# A target density of states near the Fermi level among crystals that contain titanium

The question here is which of 8 crystals that contain titanium has a density of states near the Fermi level of 0.44 states/eV per atom, within 0.02 states/eV per atom. The density of states near the Fermi level is calculated for one candidate at a time with OFR2 in VASP 6.6.1. The following table gives the mean nearest-neighbour distance of the candidates, taken from calculations made earlier.

| candidate | structure | mean nearest-neighbour distance (Å) |
|---|---|---|
| Zr2TiZn | P4/mmm | 2.9305 |
| Ti3VAl2N2 | P3m1 | 2.2256 |
| ScTi5 | P-62m | 2.8837 |
| KSrTi2O6 | P4/mmm | 2.1120 |
| Hf2TiN | Cmmm | 2.1688 |
| HfTi2VN4 | Pmm2 | 2.1156 |
| Ti3Sn | Pm-3n | 2.6758 |
| TiAl3 | Cu3Au type | 2.7884 |

The choice is guided by earlier results for crystals that contain titanium, where the density of states near the Fermi level is mostly higher when the mean nearest-neighbour distance is larger.

The first calculation, for Zr2TiZn, yields 1.16 states/eV per atom. This is too high, so the next candidate should have a smaller mean nearest-neighbour distance. The choice is Ti3VAl2N2, whose mean nearest-neighbour distance is 2.2256 Å, and it gives 0.54 states/eV per atom. With the last result too high, HfTi2VN4 is chosen next for its smaller mean nearest-neighbour distance of 2.1156 Å. Its calculation gives 0.54 states/eV per atom. Since the result lies above the target, a crystal with a smaller mean nearest-neighbour distance is taken next: KSrTi2O6, at 2.1120 Å, which gives 0.45 states/eV per atom. Since the result lies within the tolerance around the target of 0.44 states/eV per atom, this crystal is the one sought, and the search is complete.